The task is to pick out, from 8 crystals of space group P3m1, one with an elastic constant C11 of 281.85 GPa within 9.00 GPa. The candidates are calculated singly with PET-MAD-S 1.6 in UPET 0.3.1.

Here is the volume per atom of every candidate, as found in earlier calculations.

\begin{tabular}{lr}
\hline
candidate & volume per atom (Å³) \\
\hline
GePb3C2 & 22.97 \\
Si6SnC9 & 10.64 \\
TiAgIrRu & 15.15 \\
GePbC2 & 15.11 \\
YGa2InN4 & 14.08 \\
Zn2Ga5Ge & 19.74 \\
ZnCdTe2 & 31.77 \\
Cd4HgTe5 & 35.30 \\
\hline
\end{tabular}

For crystals of space group P3m1, past results suggest that a lower elastic constant C11 usually comes with a larger volume per atom. We pick candidates with that in mind. We began with ZnCdTe2, whose elastic constant C11 comes out at 61.23 GPa. Since we fell short, the next candidate is YGa2InN4, whose volume per atom is smaller at 14.08 Å³. It comes out at 228.82 GPa. The value is too low, so we went for Si6SnC9, which has a smaller volume per atom of 10.64 Å³. It gives 304.36 GPa. We are stopping the search at this point. Based on what we have computed and on the rule we followed, the wanted volume per atom lies somewhere between 10.64 Å³ and 14.08 Å³. None of the candidates still untried sits in that interval. For the record, Si6SnC9's value of 304.36 GPa was the closest we got.